### Candidates from films that contain germanium for a given band gap

Question: which of 10 films that contain germanium has a band gap of 3.6 eV, within 0.1 eV? The band gap is calculated for one candidate at a time, with r2SCAN in the unnamed code.

Listed here: mean nearest-neighbour distance for every candidate, taken from earlier calculations.

```json
[
  {"candidate": "Cu2GeS3(100)", "crystal structure": "Imm2", "film": "9.4 Å", "mean nearest-neighbour distance (Å)": 2.222},
  {"candidate": "CoGe(100)", "crystal structure": "C2/m", "film": "11.4 Å", "mean nearest-neighbour distance (Å)": 2.344},
  {"candidate": "Al2SiGeO7(010)", "crystal structure": "Cm", "film": "11.8 Å", "mean nearest-neighbour distance (Å)": 1.706},
  {"candidate": "BaLi2GeS4(100)", "crystal structure": "I-42m", "film": "6.7 Å", "mean nearest-neighbour distance (Å)": 2.376},
  {"candidate": "ZrGeO4(010)", "crystal structure": "Cmmm", "film": "13.5 Å", "mean nearest-neighbour distance (Å)": 1.921},
  {"candidate": "NiPdSiGe(010)", "crystal structure": "Pmn2_1", "film": "5.7 Å", "mean nearest-neighbour distance (Å)": 2.351},
  {"candidate": "CdGeAs2(110)", "crystal structure": "I-42d", "film": "4.2 Å", "mean nearest-neighbour distance (Å)": 2.412},
  {"candidate": "Cd2Ge2BiAs3(110)", "crystal structure": "–", "film": "8 Å, Bi at the surface", "mean nearest-neighbour distance (Å)": 2.504},
  {"candidate": "MgSc2GeO6(010)", "crystal structure": "P2_1/c", "film": "10.6 Å", "mean nearest-neighbour distance (Å)": 1.917},
  {"candidate": "SrAlGe(11-20)", "crystal structure": "P-6m2", "film": "12.9 Å", "mean nearest-neighbour distance (Å)": 2.782}
]
```

Guide for the choice: in earlier results for films that contain germanium, a larger mean nearest-neighbour distance mostly comes with a smaller band gap.

Beginning with NiPdSiGe(010) gives 0.0 eV. To bring the value up, Al2SiGeO7(010) is chosen (mean nearest-neighbour distance 1.706 Å, smaller). Result: 3.7 eV. Close enough to 3.6 eV, so this crystal is the answer. Stopped after two runs.